# Finding the pressure at which ZrHfSe2O2 (Pmm2) reaches a wanted lattice parameter a

This search targets a lattice parameter a of 3.875 Å (within 0.003 Å) for ZrHfSe2O2 (Pmm2), varying the pressure. All runs use rSCAN in VASP 6.6.1. Runs can be performed at 0, 2, 4, 6 and 8 GPa, but not at any intermediate setting.

Starting at 2 GPa, we obtain 3.928 Å. Given that pressure usually shortens the lattice parameters, we step from a result that is too high to 4 GPa. There we find 3.911 Å.

Drawing a straight line through the latest two points puts the target near 8.2 GPa. At 8 GPa, the closest setting, the result is 3.877 Å. This lies within the tolerance, which completes the search.